A crystal of required volume per atom, sought among crystals of four elements

Candidates are drawn from 8 crystals of four elements, and for each in turn the volume per atom is calculated with PBE in SIESTA 5.4.2. The aim is a value of 20.230 Å³, within 0.300 Å³.

The following table gives the known mean atomic mass of every candidate.

```
candidate   structure  mean atomic mass (u)
Hf2Si2PCl        P4mm                 79.93
Mg3SiGe2N6       P31m                 27.53
BaSr2Ru3O9     P4/mmm                 50.65
Zn2AuPdGe2        R3m                 96.57
InCu2AuSn2       I4mm                112.72
PdPtPI           P3m1                114.84
ZrTi2MoSi4       C2/m                 49.41
Al3SbAsP           Cm                 51.43
```

Among crystals of four elements, a higher mean atomic mass has mostly gone with a larger volume per atom in earlier results, and the choice is guided by this.

1. For Mg3SiGe2N6, the first candidate, the volume per atom comes out at 12.138 Å³.
2. The value lies below the target, so Zn2AuPdGe2, whose mean atomic mass of 96.57 u is higher, is calculated next, giving 18.871 Å³.
3. Linear estimation from the last two results points to a mean atomic mass near 110.51 u. InCu2AuSn2, whose mean atomic mass is 112.72 u, is the closest left, and it gives 20.276 Å³.

The result falls within the tolerance of the target, so this is the crystal being sought.